For Si3Ge (P3m1), the pressure that brings the lattice parameter c to 6.370 Å within 0.002 Å was sought through calculations with PBEsol in GPAW. Calculations can be performed only at the following settings: 0, 0.5, 1 and 2 GPa.

The first run, at 0 GPa, gave 6.393 Å. Because pressure usually shortens the lattice parameters, a value that is too high indicates on which side the next setting should lie. Accordingly, 0.5 GPa was tried, with a result of 6.382 Å. A straight line through the last two runs reaches the target at about 1.05 GPa. The nearest available setting, 1 GPa, gave 6.370 Å. The target of 6.370 Å was thus met within the tolerance, and no further runs were made.